### Screening crystals that contain aluminium for a target minimum direct gap

We search 10 crystals that contain aluminium for one with a minimum direct gap of 0.694 eV to within 0.070 eV, computing each candidate in turn with HSE06 in the unnamed plane-wave code. Previous calculations provide the following values of volume per atom for the candidates:

| candidate | volume per atom (Å³) |
|---|---|
| AlCd2AuSe4 (I-42m) | 26.57 |
| AlTlCu2SeS3 (P1) | 21.25 |
| AlIn3Sb4 (P3m1) | 33.57 |
| AlGaCu2Te2Se2 (C2) | 24.81 |
| La2AlInO6 (R-3) | 12.38 |
| AlIn5As3P3 (P3m1) | 26.10 |
| Al3CuP2Se2 (P-4m2) | 21.20 |
| Al2Cu2SeS3 (C2) | 19.44 |
| Sc2AlN3 (C2/c) | 10.36 |
| Al2Ga4As3P3 (P3m1) | 21.66 |

Guided by earlier results for crystals that contain aluminium, in which the minimum direct gap is mostly smaller where the volume per atom is larger, the search proceeds accordingly.

1. The search begins with AlTlCu2SeS3. Its calculated minimum direct gap is 1.178 eV.
2. This is too high, so a crystal with a larger volume per atom follows: AlGaCu2Te2Se2, with 24.81 Å³. It gives 1.545 eV.
3. The result for AlGaCu2Te2Se2 moved away from the target, against the rule of thumb, so volume per atom does not account for everything. To lower the result, the search moves to a larger volume per atom with AlCd2AuSe4 (26.57 Å³), which gives 1.200 eV.
4. Since the value lies above the target, we choose AlIn3Sb4, a crystal with a larger volume per atom (33.57 Å³). It returns 0.699 eV.

No further candidates need to be examined, since this crystal meets the tolerance.